To identify, among 12 crystals that contain nitrogen, a crystal with a longitudinal speed of sound of 10.347 km/s to within 0.100 km/s, MACE-MPA-0 calculations in MACE 0.3.16 are carried out for one candidate after another. Each candidate's mean atomic mass is known from the outset and appears in the table that follows.

| candidate | structure | mean atomic mass (u) |
|---|---|---|
| B3P2N | Imm2 | 18 |
| Nb4MoCN4 | P3m1 | 54 |
| ScGaN2 | P3m1 | 36 |
| AlIn2N3 | P-3m1 | 50 |
| Zr2CN | P4/mmm | 52 |
| Zr2Hf3CN4 | R3m | 79 |
| ScInN2 | C2/m | 47 |
| Al5InN6 | P31m | 28 |
| Ti2Ta4N3 | C2/m | 96 |
| Zr4CN3 | Pm-3m | 52 |
| Ta3V2N5 | Amm2 | 71 |
| HfTiN2 | C2/m | 64 |

Among crystals that contain nitrogen, a higher mean atomic mass has generally gone together with a lower longitudinal speed of sound in earlier results. The search makes use of this.

The calculation for Zr2Hf3CN4, the first candidate, yields 6.534 km/s. Being too low, the result points towards a lower mean atomic mass. The choice falls on B3P2N (18 u), which gives 10.281 km/s. As the value lies within the tolerance of the target, this crystal is the one sought, found after two runs.